### Which biaxial strain in the (001) plane gives AlGa2As3 (Imm2) the wanted minimum direct gap

For AlGa2As3 (Imm2), the biaxial strain in the (001) plane that gives a minimum direct gap of 1.51 eV, within 0.01 eV, is sought here with r2SCAN in the unnamed plane-wave code. The accessible settings are limited to -1.5, -0.75, 0, +0.75 and +1.5 %, and no intermediate values can be run.

A first run at +0.75 % yields 1.35 eV. This is too low, and one run does not show which way to go, so a second run is made at -0.75 %. It gives 1.51 eV. This is within the tolerance of the target, and the search ends.